We looked for the pressure that brings the mean nearest-neighbour distance of Ta3VS10 (P4mm) to 2.264 Å, with a tolerance of 0.003 Å, using PBE in VASP. Only the settings 0, 1, 2, 3 and 4 GPa were possible for the runs.

The run at 0 GPa comes out at 2.294 Å. Our current value is too high. From physics we expect that pressure usually brings the atoms closer together. Following that, we chose 2 GPa, and it gave 2.264 Å. That lies within the tolerance of the target, so no more runs are needed.